The search covers 8 cobalt-doped crystals that contain selenium, and ends when a candidate with a change in volume per atom of -2.292 %, within 0.090 %, is found. Each PBEsol calculation is done in the unnamed plane-wave code. Earlier calculations give the following distance to the site's neighbours for the candidates:

| candidate | crystal structure | defect | mean distance to neighbours (Å) |
|---|---|---|---|
| In5CuSe8 | F-43m | Co-doped, cell of 28 atoms | 2.430 |
| Cu3PSe4 | Pmn2_1 | Co-doped, cell of 32 atoms | 2.285 |
| Bi2SeO2 | I4/mmm | Co-doped, cell of 25 atoms | 1.825 |
| AlGa2InSe6 | R3 | Co-doped, cell of 30 atoms | 2.403 |
| Cu2ZnSnSe4 | I-4 | Co-doped, cell of 32 atoms | 2.333 |
| CdAg2SnSeS3 | Cm | Co-doped, cell of 32 atoms | 2.247 |
| MgMnCr4Se8 | F-43m | Co-doped, cell of 28 atoms | 2.403 |
| InCuSe2 | I-42d | Co-doped, cell of 40 atoms | 2.336 |

Among cobalt-doped crystals that contain selenium, a larger distance to the site's neighbours has mostly gone with a smaller change in volume per atom in earlier results. The search uses this to pick the next candidate.

The first calculation, for Co-doped CdAg2SnSeS3, gives a change in volume per atom of -1.874 %. Since this lies above the target, the next candidate is Co-doped Cu2ZnSnSe4, with a larger distance to the site's neighbours of 2.333 Å. It gives 0.110 %. The result for Co-doped Cu2ZnSnSe4 moved away from the target, against the rule of thumb, so the distance to the site's neighbours is not all that counts. As the result is too high, the search moves to a larger distance to the site's neighbours, choosing Co-doped In5CuSe8 (2.430 Å). This gives -3.649 %. Since this lies below the target, the next candidate is Co-doped InCuSe2, with a smaller distance to the site's neighbours of 2.336 Å. It gives -2.268 %. That matches the target of -2.292 %, and the search stops after four runs.